Our aim was to identify, among 10 crystals of three elements, a crystal with a band gap of 4.44 eV to within 0.20 eV. Each candidate's band gap was calculated in turn with RPBE in GPAW. All calculations start from structures that had previously been relaxed with PBE.

We started from the known mean atomic mass of all candidates, given in the table below.

```
candidate  structure  mean atomic mass (u)
TiNiGe          Pnma                    60
HfSi2O6         C222                    37
RuBiO3           R3c                    72
SnSiO4          Cmmm                    35
Fe2Co3Ni          Cm                    58
Zr3Si3N8          R3                    34
SiPbC2           R3m                    65
SiGeO4          P2_1                    27
Al4RhIr3       Im-3m                    98
AlGaO3           R3c                    29
```

Since earlier work on crystals of three elements found that a higher mean atomic mass usually accompanies a smaller band gap, the candidates were chosen with this in mind.

A first calculation, for Fe2Co3Ni, yielded a band gap of 0.00 eV.

Since the value lay below the target, the next candidate was SiGeO4, which has a lower mean atomic mass of 27 u, and its calculation returned 4.50 eV.

The search therefore stopped with this crystal as the one being looked for.